Goal: among 12 crystals of space group P-3m1, find one whose bulk modulus is 183.4 GPa, allowing 7.0 GPa either way. We run PBE in the unnamed plane-wave code for one candidate at a time.

The table below lists the mean nearest-neighbour distance for each candidate, as found in earlier calculations.

```
candidate     mean nearest-neighbour distance (Å)
Ti3Ta3Cu2Ru4                                 2.68
Mn3CdTe4                                     2.89
NiPtSn2                                      2.65
Sn3Te2S                                      3.08
CuPtSn2                                      2.70
BaCaGa4P4                                    2.59
SnPb2Te2Se                                   3.16
La2YAl3O9                                    2.04
AuPtSn2                                      2.79
Sc2VN3                                       2.16
AgPtSn2                                      2.79
Fe3Co2Ni                                     2.46
```

For crystals of space group P-3m1, earlier results suggest that the mean nearest-neighbour distance and the bulk modulus tend to move in opposite directions: a larger mean nearest-neighbour distance mostly means a lower bulk modulus. That guides which candidate to try. The first candidate, Sc2VN3, gives 233.2 GPa. The result is above the target, so we move to a larger mean nearest-neighbour distance and try Fe3Co2Ni, at 2.46 Å. It gives 183.6 GPa. So this crystal matches within the tolerance, and the search stops here.